Using ABINIT and PBE+D3(BJ), the band gap of 10 crystals of space group P3m1 is calculated candidate by candidate until one reaches 1.381 eV within 0.060 eV. Structural relaxation was not part of these runs: it had been done before with PBEsol. The table gives the known mean atomic mass of the candidates.

\begin{tabular}{lr}
\hline
candidate & mean atomic mass (u) \\
\hline
HgCdTe2 & 142.05 \\
MgCd5S6 & 64.89 \\
Cd2HgS3 & 86.93 \\
Mg2HgTe2Se & 97.23 \\
Zn2HgTe2Se & 110.92 \\
GaAl3N4 & 25.84 \\
AlGa3In2Sb6 & 99.70 \\
MgCd5Te6 & 112.66 \\
MgCd5Se6 & 88.35 \\
Cd2HgTe2Se & 126.60 \\
\hline
\end{tabular}

Here we rely on earlier results for crystals of space group P3m1, in which a higher mean atomic mass mostly goes together with a smaller band gap.

For GaAl3N4, the first candidate, the result is 3.375 eV. Too high, then. Next is MgCd5Se6, whose mean atomic mass of 88.35 u is higher, and it yields 0.854 eV. Drawing a straight line through the last two points suggests a mean atomic mass of roughly 75.28 u. We take MgCd5S6, with 64.89 u, and obtain 1.407 eV. This is the crystal we were looking for, so the search ends.